Finding the thickness of a hydrogen-capped film with (110) faces for a set minimum direct gap in SiGe (zinc blende)

Here, PW91 calculations in GPAW 26.7.0 locate the thickness of a hydrogen-capped film with (110) faces that gives SiGe (zinc blende) a minimum direct gap of 2.258 eV to within 0.050 eV. Before these calculations, a relaxation with PBE fixed the crystal structures. Runs are possible at 4, 6, 7.9 and 9.9 Å only.

The initial setting is 7.9 Å, and the result is 1.368 eV. This is below the target. One run does not show which way to move, so a second run follows at 6 Å. It gives 1.650 eV. The value moved toward the target without reaching it. A run further on, at 4 Å, gives 2.265 eV. The value falls within the tolerance of the target, which ends the search.